Using MACE 0.3.16 with MACE-MPA-0+D3(BJ), we looked for the biaxial strain in the (0001) plane at which Zn3Hg3SeS5 (P3m1) attains a volume per atom of 22.47 Å³, accepting results within 0.06 Å³. Runs are available at -2, -1, 0, +1 and +2 % and at no other settings.

Beginning at 0 %, we find 23.06 Å³.

The value so far is too high. Since stretching a crystal usually gives it more volume, the next run moved to −2 %, which gave 22.49 Å³. This meets the target of 22.47 Å³ within the tolerance, which concludes the search.